To find the biaxial strain in the (001) plane at which the density of LaFe4P12 (Im-3) comes to 5.19 g/cm³ (within 0.01 g/cm³), I did a series of LDA calculations with CP2K. The setup allows runs at 0, +0.75, +1.5 and +2.25 %, but not at any other setting.

The run at +2.25 % came first, with 5.13 g/cm³. With the current value too low, and given that stretching a crystal usually lowers its density, the sensible next step was +0.75 %. It produced 5.25 g/cm³.

The last two runs, joined by a straight line, point to roughly +1.50 %. I used +1.5 %, the closest available, and it gave 5.19 g/cm³. That was close enough, so the search ended after three runs.